We want the pressure that brings the lattice parameter c of Ga2TeSe (P-6m2) to 15.40 Å, allowing 0.04 Å either way. Calculations with PBE+D3(BJ) in VASP 6.6.1 settle this. The workflow supports runs at 0, 1, 2, 3 and 4 GPa and at no other settings.

We start at 0 GPa, which gives 16.19 Å. So far the result is too high. We know that pressure usually shortens the lattice parameters, and that points the search toward 2 GPa. The run with 2 GPa gave 15.67 Å. A linear estimate based on the last two runs gives about 3.0 GPa. The closest available choice is 3 GPa, which yields 15.51 Å. From a straight line through the two latest points, the target should lie near 3.7 GPa. At 4 GPa, the nearest available setting, we get 15.38 Å. That is within the tolerance, so the search stops here.